Selection among crystals of space group Pm by formation energy

The target is a formation energy of −0.26 eV/atom, within 0.02 eV/atom. The candidates are 9 crystals of space group Pm. One candidate at a time is calculated with PBEsol in VASP.

The following table shows the volume per atom for each candidate. The values come from earlier calculations.

| candidate | volume per atom (Å³) |
|---|---|
| Al5GaP6 | 20.41 |
| CdCu4HgSi2Se8 | 22.06 |
| Nb3Ir4WSi4 | 14.47 |
| Co6Ni2Si3Ge | 10.57 |
| Sc3GaIn2As2N8 | 14.05 |
| TaNbW2Te8 | 25.17 |
| Al5GaSb6 | 29.22 |
| Na8Tl2Br2Cl3F5 | 20.03 |
| Al5GaAs6 | 22.89 |

Earlier results for crystals of space group Pm show a trend. Those with a larger volume per atom mostly have a higher formation energy. This guides the choice of candidate.

The first candidate is Na8Tl2Br2Cl3F5. Its formation energy comes out as −1.97 eV/atom. The value is too low. The search moves to a larger volume per atom. For TaNbW2Te8, with 25.17 Å³, the result is −0.26 eV/atom. The candidate TaNbW2Te8 meets the target with −0.26 eV/atom. The search took two runs.